Using the unnamed code with PBEsol, we calculate the density of 13 crystals of space group P-3m1 one by one until one comes to 11.02 g/cm³, within 0.30 g/cm³. The known mean atomic mass of all candidates is listed in the following table.

```json
[
  {"candidate": "HfTiO4", "mean atomic mass (u)": 48},
  {"candidate": "Y2S3", "mean atomic mass (u)": 55},
  {"candidate": "LaYO3", "mean atomic mass (u)": 55},
  {"candidate": "Au2PdSn3", "mean atomic mass (u)": 143},
  {"candidate": "Sr2VGeO6", "mean atomic mass (u)": 39},
  {"candidate": "TaAl5", "mean atomic mass (u)": 53},
  {"candidate": "Mg2SnO4", "mean atomic mass (u)": 33},
  {"candidate": "CdPt2Se3", "mean atomic mass (u)": 123},
  {"candidate": "Hf2PC", "mean atomic mass (u)": 100},
  {"candidate": "Hf2NbN3", "mean atomic mass (u)": 82},
  {"candidate": "Zn3SeS2", "mean atomic mass (u)": 57},
  {"candidate": "Y3Mg2In", "mean atomic mass (u)": 72},
  {"candidate": "Ba3ZrSn2O9", "mean atomic mass (u)": 59}
]
```

In earlier results for crystals of space group P-3m1, the mean atomic mass and the density mostly rose together, with a higher mean atomic mass matching a higher density. This informs which candidate comes next. The calculation for TaAl5, the first candidate, yields a density of 5.28 g/cm³. The value is short of the target, so we pick CdPt2Se3, whose mean atomic mass is higher at 123 u. The calculation gives 10.00 g/cm³. From the last two results, a linear estimate points to a mean atomic mass of roughly 138 u. Among those left, Au2PdSn3 is closest with 143 u. It returns 11.07 g/cm³. This crystal falls within the tolerance and is therefore the match. The search took three runs.